Our question concerns KI (CsCl type): what biaxial strain in the (110) plane brings its band gap to 4.323 eV, give or take 0.006 eV? To find out, we run HSE06@PBE calculations in GPAW. The crystal structures used here had been relaxed beforehand with PBEsol. The calculations in this exercise can only be run at the following settings: 0, +0.8, +1.6 and +2.4 %.

Our first run is at +2.4 %, and it comes out at 4.204 eV. Run one took an extreme setting and fell short. Settings on one side are all that is left. Trying +1.6 % gives 4.244 eV.

If we draw a straight line through the two most recent results, it meets the target near +0.02 %. We therefore run at 0 %, the closest setting we can use, and get 4.327 eV. Since the value now falls within the tolerance, no further runs are needed, and the search finishes after three runs.